Which of 11 crystals of space group Pmm2 comes to a band gap of 1.45 eV, within 0.06 eV, is found by calculating the candidates one after another with LDA in GPAW 26.7.0. Before these calculations, each structure was relaxed with another method, r2SCAN+D3(BJ).

We already know the mean atomic mass of all candidates. The table lists it.

\begin{tabular}{lr}
\hline
candidate & mean atomic mass (u) \\
\hline
InB3PN3 & 27.53 \\
Pt3MoTe2Se6 & 117.52 \\
W2SeS3 & 90.47 \\
W2Se3S & 106.11 \\
AlBN2 & 16.45 \\
TaW3Se8 & 113.69 \\
AlB3PN3 & 16.55 \\
GaB3PN3 & 21.89 \\
SiGeP2Cl2 & 38.93 \\
Ta2WMoS8 & 74.85 \\
TaMo3Se8 & 91.71 \\
\hline
\end{tabular}

Among crystals of space group Pmm2, a higher mean atomic mass has mostly gone together with a smaller band gap in earlier results, and the search makes use of this.

For Ta2WMoS8, tried first, the band gap is 0.00 eV.

To bring the value up toward the target, we take AlBN2, with a lower mean atomic mass of 16.45 u. Its result is 2.44 eV.

Following a straight line through the latest pair of results gives a mean atomic mass of about 40.15 u. At 38.93 u, SiGeP2Cl2 is the closest candidate left, and it gives 0.00 eV.

A linear estimate from the two latest results suggests a mean atomic mass of roughly 25.57 u. Among those not yet tried, InB3PN3 is nearest, with 27.53 u. Its result is 0.22 eV.

The last result lies below the target, which calls for a lower mean atomic mass. The candidate AlB3PN3, at 16.55 u, yields 1.44 eV.

With this, the target of 1.45 eV is met within the tolerance, and the search among the crystals is over.